We look for the share of Zn replaced by Ni at which the lattice parameter a of ZnPt (P4/mmm) reaches 3.961 Å, within 0.020 Å, using PBE in VASP 6.6.1. The available settings are 0, 33.3, 66.7 and 100 %, and runs are limited to these.

A first run at 100 % returns 3.843 Å. Starting from an extreme setting left just one direction open once the first value proved too low. Next in line is 33.3 %, which yields 4.001 Å. The target lies between the results at 33.3 % and 100 %, so the next run is at 66.7 %. It gives 3.914 Å. Neither 33.3 % nor 66.7 %, which are neighbours among the available settings, gives a result within the tolerance, although 3.961 Å lies between the two. Of these, 33.3 % is closer, with 4.001 Å. A linear estimate places the target near 49 %.

Below is every run from this study, in chronological order.

```
share replaced (%)  a (Å)
100                 3.843
33.3                4.001
66.7                3.914
```